Which biaxial strain in the (001) plane puts the strain normal to the plane of PdPt3Si2Ge2 (Pm) at -1.473 %, within 0.300 %? Calculations with MACE-MPA-0 in MACE 0.3.16 settle it. Runs are only available at -2.4, -1.2, +1.2 and +2.4 %.

The first run, at -1.2 %, gives 1.313 %.

A crystal that is stretched in a plane usually gets thinner across it. With the current value too high, that points to +1.2 %, and the run there gives -1.276 %.

That is close enough, so the search stops after two runs.